## Finding the right biaxial strain in the (001) plane for a chosen band gap in HgH4C3NCl2 (P-1)

We look for the biaxial strain in the (001) plane that gives HgH4C3NCl2 (P-1) a band gap of 2.985 eV, within 0.006 eV. Each run is an r2SCAN+D3(BJ) calculation in the unnamed code. Runs were possible at a fixed set of settings only. These were 0, +1, +2 and +3 %.

The first run is at 0 %. It gives 2.952 eV. The search began at an extreme setting. The result came out too low. Only settings on one side can raise it, so +2 % is next. The new value is 3.022 eV. A linear estimate puts the target at roughly +0.9 %. We try +1 %, the nearest setting, and get 2.984 eV. The value is within the tolerance. No further runs are needed.